At which biaxial strain in the (0001) plane does the minimum direct gap of Na2BiSbO6 (R3) reach 2.43 eV, within 0.01 eV? This is answered with r2SCAN calculations in GPAW 26.7.0. The available settings are limited to -1, -0.5, 0, +0.5 and +1 %.

At 0 % the result is 2.36 eV. The result falls short of the target, but one point does not fix the direction. Second run at +0.5 %: 2.29 eV. A straight line through the last two runs reaches the target at about −0.50 %. The nearest available setting, −0.5 %, gives 2.43 eV. The target was 2.43 eV. This result is within tolerance, and the search stops here.